Which of the crystals that contain ruthenium has the volume per atom we want?

We search 10 crystals that contain ruthenium for one with a volume per atom of 12.7 Å³, allowing 0.1 Å³ either way. Each candidate is calculated on its own, with PET-OMat-S in UPET.

The mean atomic mass is already known for every candidate. Here it is:

\begin{tabular}{lrr}
\hline
candidate & structure & mean atomic mass (u) \\
\hline
PdPt2RuSi4 & Pm & 88.75 \\
TiCoRuSi6 & I4mm & 41.82 \\
HfRuSi & P-62m & 102.55 \\
TiRuPb2O6 & P4/mmm & 65.93 \\
Ta3Nb2Ru5 & P2/m & 123.40 \\
AlNi2Ru & Heusler & 61.36 \\
TiNb3Al2Ru6 & P-3m1 & 82.25 \\
Nb2CuRu & P4mm & 87.61 \\
Ga2IrRu & P4/mmm & 108.18 \\
MnCo2Ni4Ru & Pmm2 & 63.58 \\
\hline
\end{tabular}

Earlier results tell us something useful about crystals that contain ruthenium: when the mean atomic mass is higher, the volume per atom is mostly larger as well. This guides which candidate we pick.

The first candidate is AlNi2Ru, which gives 12.4 Å³. The value is below the target. We move to a higher mean atomic mass and pick TiRuPb2O6, with 65.93 u, which gives 12.5 Å³. Since the result is too low, the next candidate should have a higher mean atomic mass. We take TiNb3Al2Ru6 (82.25 u) and get 15.1 Å³. This search ends without finding the crystal we wanted. According to the results so far and the rule we used to choose candidates, its mean atomic mass should lie between 65.93 u and 82.25 u. None of the untried candidates has a mean atomic mass in that range. Over all three runs, the closest result was the one for TiRuPb2O6, at 12.5 Å³.